The task: find the pressure that gives InP (zinc blende) a lattice parameter a of 5.85 Å, within 0.01 Å. We calculate with MACE-MPA-0+D3(BJ) in MACE. Our data set gives results at 0, 1, 2 and 3 GPa only.

We begin with 0 GPa. This gives 5.92 Å. Physics points the way here: pressure usually shortens the lattice parameters. With the value too high, we pick 1 GPa. The result is 5.90 Å. The linear estimate from the last two runs is about 3.5 GPa. The nearest setting we can use is 3 GPa. The result is 5.85 Å. That is close enough to 5.85 Å, and we stop here after three runs.

Read the table from top to bottom to follow the runs as they happened.

\begin{tabular}{lr}
\hline
pressure (GPa) & a (Å) \\
\hline
0 & 5.92 \\
1 & 5.90 \\
3 & 5.85 \\
\hline
\end{tabular}